Search among crystals that contain fluorine for a target maximum zone-centre phonon frequency without LO shift

Which of 10 crystals that contain fluorine has a maximum zone-centre phonon frequency without LO shift of 160.26 cm⁻¹, within 20.00 cm⁻¹? The maximum zone-centre phonon frequency without LO shift is calculated with PET-MAD-S 1.6 in UPET 0.3.1, one candidate at a time. Values of the mean nearest-neighbour distance, taken from earlier calculations, are listed for all candidates.

| candidate | mean nearest-neighbour distance (Å) |
|---|---|
| BaMgCl2F2 (R-3m) | 2.6135 |
| Ca2ClF3 (R3m) | 2.3620 |
| LiAgF2 (Cm) | 2.0564 |
| NbPF (Cmmm) | 2.2785 |
| HfNF (half-Heusler) | 2.2243 |
| Cs3RbF4 (Im-3m) | 3.1060 |
| Mg2MoC2F (P-6m2) | 2.0148 |
| SnPbI2F2 (P4mm) | 2.7982 |
| Cs3Br2F (P-6m2) | 3.3918 |
| AlGaAu6F12 (R-3m) | 2.0346 |

Within crystals that contain fluorine, earlier results show mean nearest-neighbour distance and maximum zone-centre phonon frequency without LO shift mostly moving in opposite directions, a larger mean nearest-neighbour distance with a lower maximum zone-centre phonon frequency without LO shift. This guides the search.

For Mg2MoC2F, the first candidate, the maximum zone-centre phonon frequency without LO shift is 706.82 cm⁻¹. Too high. Next is a crystal with a larger mean nearest-neighbour distance: Cs3Br2F, at 3.3918 Å. It gives 155.69 cm⁻¹. This meets the target within the tolerance, so the search ends here with this crystal.